## Search over share of Mn replaced by Re for a given net spin moment per atom of Mn3CdGe2 (P6/mmm)

This section determines, by r2SCAN calculations in the unnamed plane-wave code, the share of Mn replaced by Re that brings the net spin moment per atom of Mn3CdGe2 (P6/mmm) to 0.5 μB with a tolerance of 0.1 μB. Only the settings 0, 33.3, 50 and 83.3 % are available for these runs.

The first run, at 0 %, gives 1.5 μB. The first run was made at one end of the range of settings, and its value came out too high. Only settings on one side of it therefore remain, so 50 % was run next, giving 0.9 μB. Fitting a straight line to the last two results puts the target at roughly 83 %. The closest setting that can be used is 83.3 %, and it gives 0.3 μB. None of the available settings gives a result within tolerance. The nearest is 83.3 %, at 0.3 μB. The target, 0.5 μB, lies between the results for the neighbouring settings 50 % and 83.3 %, and a straight line between these reaches it at about 72 %.